# Search over pressure for a chosen lattice parameter a of TiCo2MoSi2 (Pmc2_1)

For TiCo2MoSi2 (Pmc2_1) I look for the pressure that brings the lattice parameter a to 3.5303 Å, give or take 0.0040 Å, using PET-OMat-S+D3(BJ) in UPET 0.3.1. Runs are possible at 0, 4, 8 and 16 GPa only, so I have to work with those points.

Starting point: 0 GPa, giving 3.6066 Å.

Pressure usually shortens the lattice parameters. With the current value too high, that points me to 8 GPa, and the run there gives 3.5649 Å.

A straight line through the last two runs reaches the target at about 14.6 GPa. The nearest available setting is 16 GPa, which gives 3.5279 Å.

That is inside the tolerance, and I need no further runs.